## Tuning the density of W2Mo3N5 (P-6m2) through the biaxial strain in the (0001) plane

Sought is the biaxial strain in the (0001) plane at which W2Mo3N5 (P-6m2) has a density of 12.02 g/cm³ (within 0.03 g/cm³). Calculations with PET-MAD-S 1.6 in UPET 0.3.1 are used for this. Only the settings -1.6, -0.8, 0, +0.8 and +1.6 % can be used for the runs.

A starting run at 0 % yields 11.91 g/cm³.

Because stretching a crystal usually lowers its density, a value that is too low indicates on which side the next setting should lie. The setting −0.8 % was taken and yielded 12.04 g/cm³.

With this, the target of 12.02 g/cm³ is met within the tolerance, and the search is ended.